The aim is to find, among 11 crystals that contain cadmium, a crystal whose shear modulus is within 1.0 GPa of 31.5 GPa. Each candidate is calculated in turn with PET-OMat-S in UPET 0.3.1.

The mean nearest-neighbour distance of each candidate, known from earlier calculations, is listed below.

| candidate | structure | mean nearest-neighbour distance (Å) |
|---|---|---|
| Cd3WN4 | Pmn2_1 | 2.033 |
| Cd2Co2N | Cmmm | 2.167 |
| MgZn2CdS4 | Amm2 | 2.407 |
| CdAg2SnTe3S | Cc | 2.650 |
| MgSc2V2Cd | Cmmm | 2.808 |
| CdAu | CsCl type | 2.937 |
| ZnCdBi4 | F222 | 2.894 |
| CdW6SnSe6 | P-6 | 2.733 |
| CdFe2Co4Si | R-3m | 2.390 |
| ZnCdHgSe3 | C222 | 2.599 |
| MgZnCd2S4 | Pm | 2.443 |

For crystals that contain cadmium, earlier results indicate that the shear modulus is mostly lower where the mean nearest-neighbour distance is larger. This guides the choice.

First, CdAu is calculated, giving 11.1 GPa.

Since the result is too low, we turn to a smaller mean nearest-neighbour distance and take ZnCdHgSe3 (2.599 Å). It gives 18.2 GPa.

From the last two results, a straight line suggests a mean nearest-neighbour distance of about 1.966 Å. Cd3WN4, with 2.033 Å, is nearest among the rest and gives 36.8 GPa.

Linearly, the last two results point to a mean nearest-neighbour distance of about 2.194 Å. Among the remaining candidates, Cd2Co2N (2.167 Å) is closest. It gives 24.7 GPa.

The search stopped without a match. A mean nearest-neighbour distance between 2.033 Å and 2.167 Å would be expected from the results and the guiding rule, but no candidate left to try falls in that range. The value closest to it was 36.8 GPa, obtained for Cd3WN4.